Calculations with Quantum ESPRESSO at the PBEsol level are used to find the biaxial strain in the (0001) plane at which CrMoN2 (P6_3/mmc) has a volume per atom of 9.3 Å³ ± 0.1 Å³. The data set contains runs at 0, +1.2, +2.4 and +3.6 % and at no other settings.

Starting value: 8.8 Å³ at 0 %.

+2.4 % is chosen next. The value so far is too low, and stretching a crystal usually gives it more volume. The run with +2.4 % gives 9.1 Å³.

Fitting a straight line to the last two results puts the target near +4.0 %. The run at +3.6 %, the closest available setting, gives 9.3 Å³.

The result matches 9.3 Å³ within the tolerance. The search ends after three runs.

Each run is given below, in the sequence in which it was carried out.

| strain (%) | volume per atom (Å³) |
|---|---|
| 0 | 8.8 |
| 2.4 | 9.1 |
| 3.6 | 9.3 |